For CdCu2GeTe4 (I-4), the biaxial strain in the (001) plane giving a minimum direct gap of 0.49 eV within 0.01 eV is located with HSE06 calculations in VASP 6.6.1. The calculations were based on structures previously relaxed with r2SCAN. Calculations can be carried out only at -4.5, -3, -1.5 and 0 %.

Starting at 0 %, the result is 0.55 eV. The opening run at the outermost setting gave too high a value. The search was accordingly continued on the only side left, with −3 %, for which 0.49 eV was obtained. The target of 0.49 eV is thus met within the tolerance, and the search is concluded after two runs.